The question here is at which pressure the volume per atom of GaInAsP (P3m1) reaches 23.7 Å³, within 0.1 Å³. Calculations with GFN1-xTB in tblite are used to answer it. Within this work, runs are possible at 0, 1, 2, 3 and 4 GPa and at no other settings.

With 0 GPa as the first setting, the result is 24.4 Å³. It is known that pressure lowers the volume per atom. With the present value too high, the next run therefore uses 1 GPa, which yields 24.0 Å³. Drawing a straight line through the last two results puts the target at about 1.8 GPa, so the next run is at 2 GPa, the nearest setting available. It gives 23.7 Å³. The tolerance is satisfied at this point, which concludes the search.